Finding the thickness of a film with (010) faces at which Ni3PdSi4 (P2_1/m) reaches a set work function

Using PBE in the unnamed plane-wave code, I search for the thickness of a film with (010) faces that gives Ni3PdSi4 (P2_1/m) a work function of 4.54 eV, with a tolerance of 0.01 eV. The available settings are 3.4, 5.1, 6.8 and 8.5 Å. I cannot run the calculation at any other value.

Starting at 6.8 Å, I get 4.65 eV. The value is above the target. With a single run I cannot tell which direction lowers it, so I try 5.1 Å next and get 4.55 eV. The search is complete after two runs, as the result falls within the tolerance.